Selecting from crystals of four elements by Debye temperature

Among 9 crystals of four elements, which one has a Debye temperature of 542 K (within 10 K)? We compute candidates singly with PET-OMAD-S in UPET.

For each candidate, the mean atomic mass is already known:

| candidate | structure | mean atomic mass (u) |
|---|---|---|
| GaInSbN | Pmm2 | 80.08 |
| MgCu2GeSe4 | I-4 | 67.49 |
| ZnAg2SnS4 | I-42m | 66.01 |
| PtSn3SeS7 | R3m | 71.22 |
| InBSbN | P3m1 | 65.35 |
| BaSrZr2O6 | P4/mmm | 50.34 |
| TaNbCN | P4/mmm | 74.97 |
| LiIn2BiS2 | I-4m2 | 84.95 |
| Ga5InAs5N | P3m1 | 71.00 |

Earlier results for crystals of four elements show that those with a higher mean atomic mass mostly have a lower Debye temperature. We use this to guide the choice.

First we compute Ga5InAs5N and find a Debye temperature of 238 K. We need a lower mean atomic mass and take BaSrZr2O6, with 50.34 u. It returns 533 K. This meets the target 542 K, so this crystal is the one we look for. The search ends after two runs.